Target volume per atom for RuSn2 (I4/mcm) through adjustment of the biaxial strain in the (100) plane

We want to find the biaxial strain in the (100) plane at which RuSn2 (I4/mcm) has a volume per atom of 20.21 Å³, give or take 0.04 Å³. The runs use PET-OMat-S in UPET. The choice is limited to -1.6, -0.8, 0, +0.8 and +1.6 %. Runs at other settings are not possible.

At 0 %, the first calculation gives 20.09 Å³. The result so far is too low, and stretching a crystal usually gives it more volume. On that basis the search continues with +1.6 %, which returns 20.48 Å³. Following a straight line through the last two runs leads to roughly +0.49 %. The closest available setting, +0.8 %, yields 20.29 Å³. The search ends without a match. The target of 20.21 Å³ falls between the results for 0 % and +0.8 %, which are neighbours among the available settings, yet both miss it by more than the tolerance. Of the two, +0.8 % comes closest at 20.29 Å³. Interpolating linearly, the target would be reached at about +0.48 %.